## Finding the biaxial strain in the (010) plane at which Sn8Te3Se3S2 (Pmm2) attains a target in-plane stress

To find the biaxial strain in the (010) plane that gives Sn8Te3Se3S2 (Pmm2) an in-plane stress of 0.814 GPa within 0.080 GPa, I ran a series of SevenNet-0 calculations with SevenNet 0.13.0. I could run the calculations only at the following settings: -2, -1, +1 and +2 %.

A first run at +1 % resulted in 0.414 GPa. It is known that more stretching needs more tensile stress. Because the current value was too low, this pointed to +2 % as the next setting, and the run there gave 0.818 GPa. This falls within the tolerance, and the search was complete. An interpolation between the runs places the exact value of 0.814 GPa at about +1.99 %.